Which of 8 films that contain molybdenum has a density of states near the Fermi level of 0.700 states/eV per atom, within 0.020 states/eV per atom? We calculate the density of states near the Fermi level for one candidate at a time with rev-vdW-DF2 in CP2K. The following table gives the known mean nearest-neighbour distance of the candidates. All values are from earlier calculations.

| candidate | crystal structure | film | mean nearest-neighbour distance (Å) |
|---|---|---|---|
| WMo2(001) | Fmmm | 6.7 Å | 2.6735 |
| WMo(010) | Cmmm | 4.4 Å | 2.5840 |
| MoN(11-20) | WC type | 5.7 Å | 2.1000 |
| MoSi2(001) | – | 8 Å, Si at the surface | 2.5723 |
| MoSiAs(001) | – | 8 Å, As at the surface | 2.6353 |
| AlMoSi(001) | – | 8 Å, Al at the surface | 2.6013 |
| MoSiGe(001) | – | 8 Å, Ge at the surface | 2.6186 |
| Nb2Mo3(100) | C2/m | 13.0 Å | 2.6479 |

The search relies on a rule for films that contain molybdenum. From earlier results, those with a larger mean nearest-neighbour distance mostly show a higher density of states near the Fermi level.

The first candidate is Nb2Mo3(100). Its density of states near the Fermi level comes out as 0.733 states/eV per atom. This is too high. So a crystal with a smaller mean nearest-neighbour distance is next: MoSiAs(001), with 2.6353 Å. It gives 0.832 states/eV per atom. The result for MoSiAs(001) moved away from the target, against the rule of thumb. So mean nearest-neighbour distance is not all that counts. The search goes on. To lower the value, a candidate with a smaller mean nearest-neighbour distance was selected. MoSi2(001), with 2.5723 Å, gave 0.519 states/eV per atom. A straight line through the last two results points to a mean nearest-neighbour distance of about 2.6087 Å. So AlMoSi(001), with 2.6013 Å, is next. This gives 0.713 states/eV per atom. This is the one that was looked for. The search stops after four runs.